## Biaxial strain in the (110) plane as a means to set the minimum direct gap of GaAl3N4 (P-4m2)

This section finds the biaxial strain in the (110) plane at which GaAl3N4 (P-4m2) has a minimum direct gap of 3.214 eV, within 0.010 eV. The runs use PBEsol in VASP. The available runs are limited to -3.6, -2.4, -1.2 and 0 %.

A first run is made at 0 %. The result is 3.240 eV.

Too high a result at the end of the range leaves only one direction open. The first run gave such a result. The next run therefore uses −1.2 %. It yields 3.177 eV.

The settings −1.2 % and 0 % are neighbours. The target of 3.214 eV lies between their results. Neither result is within the tolerance. The closest is 0 %, with 3.240 eV. A straight line between the two results reaches the target at about −0.5 %.